To establish the biaxial strain in the (110) plane that gives AlP (zinc blende) a band gap of 1.13 eV (tolerance 0.02 eV), a series of PBE calculations was performed with GPAW 26.7.0. Runs are available at -3, -2, -1 and 0 % and at no other settings.

At 0 %, the initial run gave a value of 1.63 eV. An extreme setting was used for the first run, and its value exceeded the target. The remaining candidates therefore all lay to one side of it. Moving to −2 % gave 1.34 eV.

A straight line through the last two points reaches the target at about −3.4 %. The nearest available setting is −3 %, which gave 1.14 eV. With this value inside the tolerance, the search was concluded.